Among 11 crystals that contain gallium, which one has a formation energy of −2.2585 eV/atom, within 0.0900 eV/atom? PBE calculations in VASP are run for one candidate at a time. The volume per atom of each candidate is known from earlier calculations. The table lists them.

```
candidate    structure  volume per atom (Å³)
GaCuBiI         P6_3mc                 31.48
GaPb2SbO6       P4/mmm                 13.03
AlGa2P3O12          C2                 13.63
Sr3Ga4Ni4        I-43m                 19.86
LuGaO3             R3c                 11.73
GaIn2P3             Cm                 24.48
GaIn3Sb4           R3m                 34.92
Mg3V2Ga          Fd-3m                 18.97
Al3Ga3As4P2     Pmn2_1                 22.67
YGa2InO6            Cm                 12.78
CaGa4O7           C2/c                 14.07
```

For crystals that contain gallium, volume per atom and formation energy mostly rise together: a larger volume per atom, a higher formation energy. This guides which candidate comes next. The search starts with GaCuBiI. The result is 0.1805 eV/atom. Above the target. A smaller volume per atom is needed, so AlGa2P3O12 comes next, with 13.63 Å³. Its result is −2.3030 eV/atom. This is the one that was looked for, with the target of −2.2585 eV/atom met.